Which of the crystals that contain phosphorus has the entropy at 298 K we want?

There are 10 crystals that contain phosphorus to choose from, and the target is an entropy at 298 K of 26.47 J/(K·mol of atoms), within 0.70 J/(K·mol of atoms). Each candidate gets its own PBEsol calculation in VASP.

For every candidate, the volume per atom is known from previous calculations:

| candidate | volume per atom (Å³) |
|---|---|
| AlB3P4 (P3m1) | 13.43 |
| Al3PN2 (P3m1) | 13.22 |
| AlIn2AsP2 (I-4m2) | 24.44 |
| Al2InAs2P (I-4m2) | 23.64 |
| KCdP (P4/nmm) | 25.03 |
| Ta3NbP4 (C2) | 15.49 |
| La4PS3 (Pm-3m) | 24.98 |
| In2PN (P-4m2) | 20.02 |
| Y4P3S (Pm-3m) | 21.56 |
| KRh2P2 (I4/mmm) | 19.43 |

Guided by earlier results for crystals that contain phosphorus, the search relies on the finding that those with a larger volume per atom mostly show a higher entropy at 298 K.

First up is KRh2P2, with a result of 29.12 J/(K·mol of atoms).

Above the target, then. Next in line is AlB3P4, chosen for its smaller volume per atom of 13.43 Å³, and it gives 15.19 J/(K·mol of atoms).

Since the value is below the target, Ta3NbP4 follows, its volume per atom of 15.49 Å³ being larger. It returns 23.41 J/(K·mol of atoms).

In the end, no crystal turned up. Between 15.49 Å³ and 19.43 Å³ is where the volume per atom of the sought crystal ought to fall, according to both the rule behind the search and the values obtained so far, but every candidate not yet tried lies outside that band. The best near miss was KRh2P2, at 29.12 J/(K·mol of atoms).